Finding the strain along [0001] under uniaxial stress that gives TaAgO3 (R-3c) a chosen effective hole mass

At which strain along [0001] under uniaxial stress does TaAgO3 (R-3c) reach an effective hole mass of 1.86 mₑ, within 0.02 mₑ? We determine this by PBEsol calculations with VASP. Keep in mind that calculations are possible at -1.5, -0.75, 0, +0.75 and +1.5 % and at no other settings.

The starting point is 0 %, with a result of 1.68 mₑ. The value is below the target. A single run does not show the direction, so we try -0.75 % next and obtain 1.77 mₑ. A straight line through the last two runs reaches the target at about -1.50 %. The nearest available setting is -1.5 %, which gives 1.87 mₑ. That is close enough to the target, and no further run is needed.